# Determination of the pressure that sets the lattice parameter c of TiB2 (P6/mmm)

This search looks for the pressure that gives TiB2 (P6/mmm) a lattice parameter c of 3.1741 Å, allowing 0.0020 Å. All runs are done in VASP with PBEsol. The available settings are restricted to 0, 2.5, 5 and 7.5 GPa.

Starting point: 0 GPa, with a result of 3.1861 Å. The current value is too high. Since pressure usually shortens the lattice parameters, the next run moves to 5 GPa, which gives 3.1616 Å. The last two runs define a straight line that meets the target at about 2.4 GPa. At 2.5 GPa, the nearest setting available, the result is 3.1736 Å. The value is within the tolerance. The search ends.